Here the question is at what pressure the lattice parameter c of HfO2 (P4_2/nmc) comes to 5.0393 Å within 0.0070 Å, and it is answered by LDA calculations run in the unnamed plane-wave code. Runs are restricted to 0, 2, 4 and 8 GPa.

The first run, at 2 GPa, gives 5.0810 Å. Because pressure usually shortens the lattice parameters, a result that is too high points to 4 GPa as the next setting. That run gives 5.0610 Å. From a straight line through the two most recent results, the target should be met at roughly 6.2 GPa. At 8 GPa, the nearest available setting, the result is 5.0245 Å. No available setting meets the target. Between the neighbouring settings 4 GPa and 8 GPa the results bracket 5.0393 Å, but both lie outside the tolerance. Linear interpolation gives about 6.4 GPa for the target, and the closest result is that of 8 GPa, at 5.0245 Å.